Goal: find the pressure that gives TiAlGeN (P-6m2) a volume per atom of 15.8 Å³, to within 0.1 Å³. Method: rev-vdW-DF2 in VASP. The available settings are 0, 1.5, 3 and 6 GPa. No other values can be run.

The search begins at 0 GPa, where the value is 16.4 Å³.

The value so far is too high. Since pressure lowers the volume per atom, the next setting is 3 GPa. It gives 15.5 Å³.

The last two runs define a straight line. It meets the target at roughly 2.0 GPa. At 1.5 GPa, the nearest setting, we get 15.9 Å³.

The result lies within the tolerance, so the search is over.